A target minimum direct gap among crystals of three elements

Among 12 crystals of three elements, the aim is to find a crystal with a minimum direct gap of 0.70 eV, within 0.10 eV. Each candidate is calculated in turn, using r2SCAN+D3(BJ)-ATM in the unnamed plane-wave code.

As a starting point, the workflow draws on earlier calculations of the formation energy, listed here for every candidate.

| candidate | structure | formation energy (eV/atom) |
|---|---|---|
| ScAlN2 | R-3m | −1.793 |
| SrCa2As2 | P-3m1 | −1.419 |
| BiVO4 | I4_1/amd | −2.127 |
| AlGa2As3 | Imm2 | −0.498 |
| MgGeN2 | Pna2_1 | −0.778 |
| MgGeSb2 | I-42d | −0.116 |
| TiSnO4 | I-4m2 | −2.544 |
| ThGeO4 | I4_1/a | −3.048 |
| MgGeP2 | I-42d | −0.397 |
| InHO | Fddd | −0.892 |
| MgGeAs2 | I-42d | −0.352 |
| CuAg3O2 | R-3m | −0.236 |

The choice is guided by earlier results for crystals of three elements, where the minimum direct gap is mostly smaller when the formation energy is higher.

The first candidate is TiSnO4, whose minimum direct gap comes out as 3.15 eV.

This is too high, so the next candidate should have a higher formation energy. The choice is MgGeN2, whose formation energy is −0.778 eV/atom, and it gives 3.40 eV.

Contrary to the rule of thumb, MgGeN2 lands further from the target, so the formation energy cannot be the only factor. The search goes on. With the last result too high, MgGeSb2 is chosen next for its higher formation energy of −0.116 eV/atom. Its calculation gives 0.76 eV.

Since the result lies within the tolerance around the target of 0.70 eV, this crystal is the one sought, and the search is complete.